I go through 11 selenium-doped crystals one by one, calculating the substitution energy with PET-MAD-S 1.6 in UPET 0.3.1, until one is within 0.20 eV of 1.21 eV.

Table of distance to the site's neighbours for the candidates, taken from earlier calculations:

| candidate | crystal structure | defect | mean distance to neighbours (Å) |
|---|---|---|---|
| Nb2WCN2 | P3m1 | Se-doped, cell of 24 atoms | 2.412 |
| Ga4As3N | P-43m | Se-doped, cell of 32 atoms | 2.537 |
| ZrTa5C6 | P-3m1 | Se-doped, cell of 48 atoms | 2.533 |
| HgP4 | P2_1/c | Se-doped, cell of 30 atoms | 2.316 |
| MoP | WC type | Se-doped, +2% biaxial strain in the (0001) plane, cell of 36 atoms | 2.535 |
| MgCuAs | P4/nmm | Se-doped, cell of 24 atoms | 2.815 |
| Ga3Sb2As | P3m1 | Se-doped, cell of 24 atoms | 2.621 |
| Hf3TiTe8 | – | Se-doped, sheet, cell of 36 atoms | 2.659 |
| TaCu3Te4 | P-43m | Se-doped, cell of 32 atoms | 2.457 |
| Ga5SbAs4 | R3m | Se-doped, cell of 30 atoms | 2.604 |
| Ti6CN5 | C2/m | Se-doped, cell of 24 atoms | 2.390 |

For selenium-doped crystals, earlier results suggest that the substitution energy is mostly lower where the distance to the site's neighbours is larger. I pick candidates on that basis.

I begin with Se-doped ZrTa5C6 and get 2.26 eV.

Since the value is too high, I pick Se-doped Ga3Sb2As, whose distance to the site's neighbours is larger at 2.621 Å. Result: -0.31 eV.

The linear estimate from the last two results is a distance to the site's neighbours of roughly 2.569 Å. The closest remaining candidate is Se-doped Ga4As3N, at 2.537 Å. Result: -0.53 eV.

For Se-doped Ga4As3N the value went the wrong way despite its distance to the site's neighbours, so the rule of thumb does not hold every time. The search continues. Since the value is too low, I pick Se-doped MoP, whose distance to the site's neighbours is smaller at 2.535 Å. Result: 1.33 eV.

This crystal meets the target of 1.21 eV, and the search is over.